Matching a required estimated Vickers hardness within a set of crystals of space group P-4m2 that contain phosphorus

Which of 9 crystals of space group P-4m2 that contain phosphorus reaches an estimated Vickers hardness of 2.37 GPa, within 0.10 GPa, is settled by calculation. With SevenNet-l3i5 in SevenNet, the candidates are treated one at a time. Previous calculations provide the formation energy for all candidates. They are shown in the table that follows.

| candidate | formation energy (eV/atom) |
|---|---|
| Al3GaSb2P2 | -0.3473 |
| In4Sb3P | -0.1297 |
| In2SbP | -0.1580 |
| GaAlP2 | -0.5352 |
| In2AsP | -0.2384 |
| Al4AsP3 | -0.6095 |
| Al2SbP | -0.3410 |
| Ga2SbP | -0.2272 |
| In6SbAs2P3 | -0.2076 |

Earlier results for crystals of space group P-4m2 that contain phosphorus show that those with a higher formation energy mostly have a lower estimated Vickers hardness. This guides the choice of the next candidate.

We begin with In2SbP and obtain 3.06 GPa.

To bring the value down, we move to a higher formation energy and take In4Sb3P, at -0.1297 eV/atom. The calculation gives 2.37 GPa.

This crystal is therefore the one we were looking for.